Which biaxial strain in the (001) plane brings the band gap of CdHgSeS (Ima2) to 1.01 eV? We accept anything within 0.01 eV. To find out, we run B3LYP in VASP 6.6.1. All structures had already been relaxed with r2SCAN. The values here were calculated on those structures. There are runs at 0, +1, +2 and +3 %. Those are the only settings we can use.

We start at 0 %. The result is 1.13 eV. With the extreme setting yielding an excessive value in the first run, the remaining candidates all lie on a single side. The subsequent calculation at +1 % returns 1.11 eV. The value improved but has not reached the target. So we continue to +2 %, which gives 1.06 eV. Use the last two points for a linear estimate. That gives about +3.0 %. The available setting nearest to it is +3 %, with 1.01 eV. This is close enough to 1.01 eV. We are done, after four runs.